**Which biaxial strain in the (0001) plane brings CoNiSi4 (R-3m) to the wanted volume per atom?**

We look for the biaxial strain in the (0001) plane at which the volume per atom of CoNiSi4 (R-3m) reaches 12.519 Å³, within 0.020 Å³, and answer this with PBEsol calculations in VASP. At present the workflow accepts just the settings -2.4, -1.6, -0.8 and 0 %.

Our first run uses 0 % and returns 12.665 Å³.
The result so far is too high. Since stretching a crystal usually gives it more volume, the search moves to -1.6 %, which gives 12.399 Å³.
A straight line through the last two runs reaches the target at about -0.88 %. The nearest available setting is -0.8 %, and it gives 12.525 Å³.
This falls within the tolerance, which completes the search in three runs.